Finding the strain along [1-100] under uniaxial stress at which Mg2ZnO3 (P-3m1) reaches a chosen minimum direct gap

This part asks at which strain along [1-100] under uniaxial stress the minimum direct gap of Mg2ZnO3 (P-3m1) comes to 5.074 eV, with a tolerance of 0.005 eV. To answer this, calculations were run with HSE06@PBE in GPAW 26.7.0. A separate method, r2SCAN, was used to relax the crystal structures before these calculations were made. It should be kept in mind that runs are possible only at -0.8, 0, +0.8 and +1.6 %.

The search starts at 0 %, where the result is 5.125 eV. This is higher than the target. To see which direction helps, a second run is made at +0.8 %, with a result of 5.073 eV. This result is close enough to the target of 5.074 eV, and the search stops after two runs.